Calculations with SevenNet, using SevenNet-l3i5, are employed to determine the strain along [010] under uniaxial stress at which the volume per atom of LaLuO3 (Pnma) equals 14.817 Å³ to within 0.020 Å³. Calculations are, however, available only at -3, -1.5, 0, +1.5 and +3 %, so the answer must be drawn from these settings alone.

The first run, at 0 %, gives 14.719 Å³. Because stretching a crystal usually gives it more volume, a value that is too low indicates which side of the range to explore. The next run, at +1.5 %, yields 14.822 Å³.

The result lies within the tolerance, so no further runs are needed. By interpolation, the setting that gives precisely 14.817 Å³ is about +1.43 %.